I want to find the strain along [001] under uniaxial stress at which AlNiCu (Cm) has a uniaxial stress of 1.069 GPa, within 0.200 GPa. For this, I run PBE calculations in the unnamed code. I can run the calculations only at the following settings: -2.4, -1.2, +1.2 and +2.4 %.

The first run, at -1.2 %, gives -1.533 GPa. The result so far is too low. Since more stretching needs more tensile stress, I move to +2.4 %, which gives 1.693 GPa. From a straight line through the last two results, I expect the target near +1.7 %. At +1.2 %, the nearest setting I can use, the result is 1.132 GPa. This is within the tolerance, so I stop here.

The following table records each of the runs above, in the order in which they were made.

| strain (%) | uniaxial stress (GPa) |
|---|---|
| -1.2 | -1.533 |
| 2.4 | 1.693 |
| 1.2 | 1.132 |